The search here runs through 10 crystals of space group P-43m, looking for a maximum zone-centre phonon frequency without LO shift of 599.98 cm⁻¹ within 20.00 cm⁻¹. Each candidate is calculated in turn with PBEsol, using VASP. As a starting point, here is the mean nearest-neighbour distance of each candidate from earlier calculations.

```
candidate,mean nearest-neighbour distance (Å)
BaNa3LuSe4,2.815
Zn3CdSe4,2.475
Ag4BrN,2.080
GaB3P4,2.041
Al4AsN3,2.011
Si7Sn,2.395
B4AsN3,1.687
Ga4AsN3,2.053
Na3CaLaSe4,2.842
Zn3CdTe4,2.660
```

Earlier results for crystals of space group P-43m show that those with a larger mean nearest-neighbour distance mostly have a lower maximum zone-centre phonon frequency without LO shift, which helps guide the choice.

The first candidate is BaNa3LuSe4, and its maximum zone-centre phonon frequency without LO shift comes out as 223.32 cm⁻¹. Below the target, then. Next in line is Si7Sn, chosen for its smaller mean nearest-neighbour distance of 2.395 Å, and it gives 473.28 cm⁻¹. A linear estimate aims at a mean nearest-neighbour distance of about 2.182 Å, and Ag4BrN, at 2.080 Å, is the nearest candidate remaining. It gives 587.83 cm⁻¹. This crystal fits, and the search ends here.